The aim is a width of the top valence band of 0.59 eV for KI (rock salt), within 0.01 eV, and the setting to vary is the isotropic strain. Each run is a PBEsol calculation in the unnamed plane-wave code. My calculations are limited to the following settings: -3, -2.5, -2, -1.5, -1, -0.5, 0, +0.5, +1, +1.5, +2, +2.5 and +3 %.

At +2.5 % I obtain 0.55 eV. This falls short of the target. To see which way the value moves, I add a run at +1 % and get 0.61 eV. From a straight line through the two latest points I estimate about +1.50 %. So I run at +1.5 %, the nearest setting available, and find 0.59 eV. This is close enough to the target of 0.59 eV, and the search ends after three runs.